### Finding a crystal with a given effective electron mass among crystals that contain calcium

The task is to find, among 9 crystals that contain calcium, one with an effective electron mass of 0.62 mₑ to within 0.02 mₑ. I run SCAN in VASP 6.6.1 for one candidate after another. The geometries come from a prior relaxation carried out with PBEsol. From earlier calculations I already have the minimum direct gap for every candidate:

| candidate | structure | minimum direct gap (eV) |
|---|---|---|
| Ca2Nb2O7 | Cmc2_1 | 3.585 |
| BaCa2Sn3O9 | P4/mmm | 2.977 |
| CaHf2PbO6 | P4/mmm | 3.374 |
| SrCaSn2O6 | P4/mmm | 2.302 |
| Ca2ZrTiO6 | P4mm | 3.555 |
| CaAlPbBiO6 | F-43m | 0.782 |
| BaCaHf2O6 | Amm2 | 4.449 |
| CaAsO3 | Fm-3m | 1.895 |
| CaLi2SiO4 | I-42m | 6.623 |

The choice follows what earlier results show for crystals that contain calcium, namely that the effective electron mass tends to rise with the minimum direct gap.

I start with CaAlPbBiO6, which gives 0.24 mₑ.

Below the target. A crystal with a larger minimum direct gap comes next, SrCaSn2O6 with 2.302 eV, giving 0.23 mₑ.

The result for SrCaSn2O6 moved away from the target, against the rule of thumb, so the minimum direct gap is not all that counts. I continue the search. Being below the target, this calls for a larger minimum direct gap. BaCaHf2O6, at 4.449 eV, gives 0.63 mₑ.

That matches the target of 0.62 mₑ within the tolerance, and I stop after three runs.